Finding the biaxial strain in the (100) plane that gives CaLiCu4 (Cmmm) a chosen density

Which biaxial strain in the (100) plane gives CaLiCu4 (Cmmm) a density of 5.08 g/cm³, within 0.01 g/cm³? We find out by calculation with MACE-MPA-0 in MACE. Only the settings 0, +0.5, +1 and +1.5 % are open to us.

At 0 %, the first run yields 5.17 g/cm³. So far the value is too high. We know that stretching a crystal usually lowers its density. The search therefore moves to +0.5 %. The result is 5.14 g/cm³. Draw a straight line through the last two results. It meets the target near +1.50 %. We run the nearest setting, +1.5 %, and get 5.08 g/cm³. This meets the target within the tolerance. The search took three runs.